# How we set the change in volume per atom of GaBP2 (P-4m2) by changing the pressure

What we set out to find was the pressure that brought the change in volume per atom of GaBP2 (P-4m2) to −7.26 % within 0.40 %, using PBEsol calculations in ABINIT. Only the settings 5, 10, 15 and 20 GPa are admissible for the calculations.

Our first try was at 20 GPa, which came out at −12.32 %. That first run, at the outermost setting, gave a value that was too low. Nothing lay past it, so we went the other way to 10 GPa, and the result was −7.12 %. This result was close enough to the target of −7.26 %, and the search ended after two runs. Interpolating between the runs, we found that exactly −7.26 % would have been reached at about 10.27 GPa.